## Screening crystals of three elements for a chosen electronic permittivity

This search covers 13 crystals of three elements. The target is an electronic permittivity of 1.96, within 0.20, and each candidate gets its own PBE run in Quantum ESPRESSO 7.5. Earlier calculations provide the following values of minimum direct gap for the candidates.

| candidate | structure | minimum direct gap (eV) |
|---|---|---|
| SrHfO3 | I4/mcm | 4.25 |
| Na4Br3Cl | Pm-3m | 4.25 |
| AlB2N3 | Cm | 3.30 |
| PbZrO3 | P4mm | 2.71 |
| ScBO3 | R-3c | 4.17 |
| MgTlH3 | cubic perovskite | 3.12 |
| LaYO3 | P-3m1 | 3.75 |
| HfTiO4 | P-42_1m | 2.45 |
| Rb2TeBr6 | Fm-3m | 2.26 |
| KHF2 | I4/mcm | 6.98 |
| MgGeN2 | R-3m | 2.68 |
| CaClF | P4/nmm | 5.68 |
| ZnAl2O4 | spinel | 3.86 |

Among crystals of three elements, minimum direct gap and electronic permittivity mostly move in opposite directions: a larger minimum direct gap tends to mean a lower electronic permittivity. This guides our choice.

For SrHfO3, the first candidate, the electronic permittivity is 4.30. Since the result is too high, the next candidate has a larger minimum direct gap: CaClF, at 5.68 eV, giving 3.02. The linear estimate is a minimum direct gap of about 6.86 eV. The closest remaining candidate is KHF2, at 6.98 eV, which gives 1.87. This crystal is the one we were looking for.